Locating the biaxial strain in the (0001) plane at which ZnTe (wurtzite) reaches a set volume per atom

We search for the biaxial strain in the (0001) plane that brings the volume per atom of ZnTe (wurtzite) to 29.66 Å³, allowing 0.04 Å³, using PBE in VASP 6.6.1. Only the settings -0.5, 0, +0.5 and +1 % can be computed, and the search is restricted to them.

The first run, at +1 %, gives 29.97 Å³. The current result is too high, and stretching a crystal usually gives it more volume. The search accordingly continues with +0.5 % and obtains 29.75 Å³. Going further in the same direction, the run at -0.5 % gives 29.31 Å³. The results at -0.5 % and +0.5 % bracket the target. A run at 0 %, between the two, yields 29.53 Å³. The search ends without a match. Settings 0 % and +0.5 % are neighbours, and their results enclose 29.66 Å³, yet both fall outside the tolerance. Closest is +0.5 % at 29.75 Å³. Linear interpolation puts the target near +0.30 %.

Table of runs to date, in the order performed:

```
strain (%)  volume per atom (Å³)
1                          29.97
0.5                        29.75
-0.5                       29.31
0                          29.53
```